To locate the pressure at which TaNb6N7 (R-3) attains a lattice parameter c of 7.497 Å within 0.003 Å, we performed PBEsol calculations in the unnamed code at several settings. Within the present set of calculations, the setting can take only the values 0, 3, 6 and 9 GPa, and values in between are not accessible.

Starting at 0 GPa, we obtain 7.543 Å.
As the current result is too high and pressure usually shortens the lattice parameters, the search continues on the side this indicates, with 6 GPa. That run gives 7.499 Å.
That is close enough to the target, so the search stops at this point, having taken two runs.